The minimum direct gap of SiC (zinc blende) was calculated with Quantum ESPRESSO at the LDA level for several values of the shear strain between [110] and [001], until a value of 4.36 eV was reached within 0.01 eV. Prior to these calculations, all structures were relaxed at the r2SCAN level. Only the settings 0, +0.75, +1.5 and +2.25 % could be sampled in the calculations.

The first calculation, performed at 0 %, yielded 4.51 eV. The first run sat at the edge of the available settings and exceeded the target. The search therefore moved inward to +1.5 %, where the result was 4.42 eV. Linear estimation from the last two runs gives approximately +2.50 %. The calculation was therefore performed at +2.25 %, the nearest setting available, and gave 4.36 eV. This result agrees with the target within the tolerance, so that no further runs were required.